**Tuning ZrTiO4 (Pmmm) to a chosen uniaxial stress by varying the strain along [010] under uniaxial stress**

This search asks which strain along [010] under uniaxial stress gives ZrTiO4 (Pmmm) a uniaxial stress of -5.22 GPa, within 1.00 GPa. The calculations are done with rigid-ion Morse in LAMMPS. Runs can be done at -2.4, -1.2, +1.2 and +2.4 %, but not at any setting in between or beyond.

The search begins at +1.2 %, with a result of 5.13 GPa. So far the value is too high. Since more stretching needs more tensile stress, the next setting to try is -1.2 %, which gives -5.61 GPa. That meets the target of -5.22 GPa. The search is complete after two runs.